# A search among crystals of four elements for a crystal with a given minimum direct gap

Which of 10 crystals of four elements has a minimum direct gap of 2.84 eV, within 0.09 eV? We calculate the minimum direct gap one candidate at a time with r2SCAN in GPAW. The candidates and their formation energies, known from earlier calculations, are listed below.

```
candidate,formation energy (eV/atom)
Ca6P3Br2Cl (P31m),-1.827
K2SnPbCl6 (P4/mmm),-1.576
Zr2HfSiO8 (Pmmm),-3.303
ZnPbSeS (P3m1),-0.645
TiAl2PbO6 (R32),-2.551
CaTiAl2O6 (R32),-3.113
Y2Sc3AlN6 (Cm),-1.826
HfSnPb2O6 (Pmm2),-2.172
LaYNb2O8 (P2),-3.454
MgCd2Hg3Te6 (P3m1),-0.474
```

Since earlier results for crystals of four elements show a higher formation energy mostly accompanying a smaller minimum direct gap, the search among them relied on this tendency. The first calculation, for ZnPbSeS, yields 1.31 eV. To raise the result, we choose a crystal with a lower formation energy, HfSnPb2O6 at -2.172 eV/atom, which gives 3.26 eV. A linear estimate from the last two results places the target near a formation energy of -1.843 eV/atom, so we take Ca6P3Br2Cl, the closest remaining candidate at -1.827 eV/atom, which yields 2.52 eV. Taken together, the results so far and the rule that guided the search place the wanted crystal at a formation energy between -2.172 eV/atom and -1.827 eV/atom, yet none of the candidates still untried falls in that interval. The closest result came from Ca6P3Br2Cl, at 2.52 eV, and the search ends here after three runs.